The goal is a shear modulus of 47.29 GPa, with a tolerance of 0.70 GPa. We go through 11 crystals that contain molybdenum one at a time and calculate the shear modulus with PET-OMAD-S+D3(BJ) in UPET 0.3.1. From earlier calculations, the mean nearest-neighbour distance of every candidate is already known:

```
candidate     structure  mean nearest-neighbour distance (Å)
Mo4TeSe4S3           Cm                                2.465
W2Mo2TeS7          P3m1                                2.413
WMo3S8            P-6m2                                2.381
MoTeSe               Cm                                2.568
W2Mo2Te5SeS2         Pm                                2.548
Mo4TeSe4S3           Pm                                2.446
WMoTe2S2             Cm                                2.494
MoTeSe               Pm                                2.567
W2MoSi6            C222                                2.530
WMo3S8             Pmm2                                2.380
W3MoO8            P-6m2                                2.026
```

Among crystals that contain molybdenum, a larger mean nearest-neighbour distance mostly goes with a lower shear modulus, according to earlier results. The search uses this to choose among the candidates. The search begins with Mo4TeSe4S3 (Pm). Its shear modulus comes out at 44.67 GPa. The result lies below the target. We move to a smaller mean nearest-neighbour distance and take WMo3S8 (P-6m2) (2.381 Å), which yields 51.94 GPa. Joining the last two results by a straight line gives a mean nearest-neighbour distance of roughly 2.423 Å. We take W2Mo2TeS7 (2.413 Å), the nearest candidate left, and obtain 50.39 GPa. The search closes without a result after three runs. To reach 47.29 GPa, the crystal needs mean nearest-neighbour distance between 2.413 Å and 2.446 Å, according to the results so far and the search rule. The untried candidates all fall outside that range. Of the computed crystals, Mo4TeSe4S3 (Pm) gives the closest value, 44.67 GPa.